Dependence of the volume per atom of PbTe (rock salt) on the pressure

The aim here is to find the pressure that gives PbTe (rock salt) a volume per atom of 31.0 Å³ within 0.2 Å³. All calculations were done with r2SCAN in GPAW 26.7.0. Only 0, 1.5, 3 and 6 GPa can be used as settings.

At 0 GPa, the first calculation yields 34.7 Å³. At this point the result was too high. It is known that pressure lowers the volume per atom, so the next run used 3 GPa and gave 32.6 Å³.

Drawing a straight line through the two most recent results puts the target at roughly 5.3 GPa. The nearest setting I can use is 6 GPa. It gives 31.1 Å³. The value is within the tolerance, so the search was complete after three runs.